In this example we search 12 films that contain arsenic for one with an electron affinity of 4.13 eV, within 0.05 eV. Each candidate's electron affinity is calculated in turn with HSE06 in VASP 6.6.1. These calculations start from crystal structures that had been relaxed with another method, namely r2SCAN.

Here is the band gap of each candidate, as found in earlier calculations.

```
candidate	crystal structure	film	band gap (eV)
In2AsN(100)	Pmn2_1	3.9 Å	2.37
GaIn4As5(11-20)	R3m	8.5 Å	1.53
In2AgAsSe2(100)	I-4m2	10.7 Å	0.19
Al4GaAsP4(11-20)	R3m	3.9 Å	2.92
In5Sb3As2(11-20)	R3m	9.0 Å	1.32
In3Sb2As(010)	Imm2	20.3 Å	0.71
ZnSnAs2(110)	I-42d	8.3 Å	1.08
GaInAs2(11-20)	P3m1	6.2 Å	1.50
Al4Sb2AsP(010)	Cm	4.1 Å	2.52
Ga3In2As5(010)	Cm	6.2 Å	0.99
FeAsSe(010)	P2_1/c	8.7 Å	0.26
GaAlAs2(11-20)	R3m	6.0 Å	0.91
```

Earlier results for films that contain arsenic show that those with a larger band gap mostly have a smaller electron affinity. We use this to guide our choice. We begin with Al4Sb2AsP(010), which gives an electron affinity of 3.44 eV. That is too low, so we pick a crystal with a smaller band gap: In5Sb3As2(11-20), whose band gap is 1.32 eV. It gives 3.74 eV. We are below the target, so we go to In3Sb2As(010), whose band gap is smaller at 0.71 eV. This gives 4.21 eV. Fitting a straight line to the last two results, we expect the target near a band gap of 0.81 eV. We try GaAlAs2(11-20), the nearest remaining candidate at 0.91 eV, and get 4.73 eV. For GaAlAs2(11-20), the result moved away from the target, not towards it. The band gap clearly does not tell the whole story, so the search goes on. We are above the target, so we go to ZnSnAs2(110), whose band gap is larger at 1.08 eV. This gives 4.17 eV. This is close enough, so this crystal is our answer after five runs.